Choosing among crystals that contain aluminium by shear modulus

This example searches among 11 crystals that contain aluminium. The goal is a shear modulus of 73.6 GPa, within 2.0 GPa. Each run calculates one candidate with MACE-MPA-0 in MACE. Each candidate's formation energy is known from earlier calculations and is shown in the table.

| candidate | formation energy (eV/atom) |
|---|---|
| Ba10Al10InPb (Pmm2) | -0.307 |
| Al2In2BiP3 (Pm) | -0.172 |
| Al2CuAgO4 (P-6m2) | -2.150 |
| MnAlCdCu (P4mm) | -0.050 |
| AlInCd2O5 (P6_3/mmc) | -1.815 |
| Al9Ni (P-6m2) | -0.078 |
| Al3Pd3PtGe (R3) | -0.827 |
| Sc4AlIn3N8 (Pm) | -0.972 |
| Ti7Al4Ru3 (P4mm) | -0.497 |
| AlBSbP (I2_12_12_1) | 0.002 |
| Al4CuRu (I422) | -0.390 |

What do earlier results tell us? For crystals that contain aluminium, the shear modulus is mostly lower when the formation energy is higher. We pick candidates with this in mind.

1. We start with Ba10Al10InPb. The result is 17.4 GPa.
2. The value falls short of the target. Next is Al2CuAgO4, with a lower formation energy, namely -2.150 eV/atom. The calculation gives 72.2 GPa.

This crystal is the one we were looking for.